Which strain along [1-100] under uniaxial stress puts the volume per atom of InGe2SbTe5 (P3m1) at 31.30 Å³, within 0.03 Å³? Calculations with rev-vdW-DF2 in CP2K settle it. Runs are only available at -3, -1.5, 0, +1.5 and +3 %.

At 0 % the result is 31.03 Å³.

The value is too low, and since stretching a crystal usually gives it more volume, the next run uses +1.5 %. It gives 31.16 Å³.

Drawing a straight line through the last two results gives about +3.1 %. At +3 %, the closest setting, the result is 31.30 Å³.

That meets the target of 31.30 Å³ within the tolerance, so no further runs are needed.